# Selection by transverse speed of sound from crystals of 5 elements

For 10 crystals of 5 elements I look for a transverse speed of sound of 2.28 km/s, allowing 0.07 km/s. The transverse speed of sound is calculated in MACE 0.3.16 with MACE-MPA-0, one candidate after another. Earlier calculations give the following values of mean nearest-neighbour distance for the candidates.

| candidate | structure | mean nearest-neighbour distance (Å) |
|---|---|---|
| Cd3Ni2AgPtSn3 | Pm | 2.688 |
| Sc2Al4GaInO12 | P1 | 1.839 |
| HfTiNb4Mn2P4 | Pm | 2.479 |
| BaSrCd2As4O14 | P1 | 1.849 |
| NaLiZrMoO6 | R3 | 2.007 |
| La3Y3TaNbS14 | P1 | 2.566 |
| AlGa3In2AsP5 | Cm | 2.432 |
| Al2GaBP3N | Amm2 | 1.987 |
| KSrTaNbO6 | F-43m | 2.188 |
| HfSiGeSnO8 | Cmm2 | 1.874 |

Among crystals of 5 elements, a larger mean nearest-neighbour distance has mostly gone with a lower transverse speed of sound in earlier results. I let this guide which candidate to try.

KSrTaNbO6 comes first and gives 3.82 km/s. To bring the value down I take Cd3Ni2AgPtSn3, whose mean nearest-neighbour distance of 2.688 Å is larger. It yields 1.65 km/s. The linear estimate through the last two points is a mean nearest-neighbour distance of 2.543 Å. The nearest candidate still open is La3Y3TaNbS14, with 2.566 Å. The result is 2.26 km/s. So this is the crystal the search was meant to find.